# SrMgH4 (Cmc2_1): pressure required for a target volume per atom

For SrMgH4 (Cmc2_1), the aim is a volume per atom of 11.05 Å³, within 0.08 Å³, by adjusting the pressure. Each run is calculated with SevenNet-l3i5 in SevenNet 0.13.0. No settings other than 0, 2, 4 and 6 GPa were accessible to the calculations.

The first run, at 0 GPa, gives 12.58 Å³. The value so far is too high. Since pressure lowers the volume per atom, the next setting is 4 GPa, which gives 11.45 Å³.

A straight line through the last two runs reaches the target at about 5.4 GPa. The nearest available setting, 6 GPa, gives 11.03 Å³. With this value inside the tolerance, no further runs are needed.